The task is to find the share of N replaced by P at which the longitudinal speed of sound of WN2 (P-6m2) reaches 6.876 km/s, within 0.050 km/s. We answer it with r2SCAN calculations in the unnamed code. Calculations are available only at 0, 25, 50, 75 and 100 %, so the answer has to be chosen from among these settings.

A first calculation at 75 % yields 6.026 km/s.

Since the result is too low and a single point gives no direction, a second run at 25 % is needed. It yields 6.867 km/s.

That is close enough to the target, and the search is complete after two runs.